**Adjusting pressure to reach a target density for Ge3SnSe3S (Pm)**

We sought the pressure at which the density of Ge3SnSe3S (Pm) reaches 5.72 g/cm³, within 0.02 g/cm³, using LDA calculations in SIESTA 5.4.2. Runs are available at 0, 1, 2 and 4 GPa and at no other settings.

The first run, at 0 GPa, gives 5.58 g/cm³.

The value obtained so far is too low. Since pressure raises the density, the next run was made at 1 GPa, which gives 5.71 g/cm³.

This meets the target within the tolerance, and the search is therefore complete.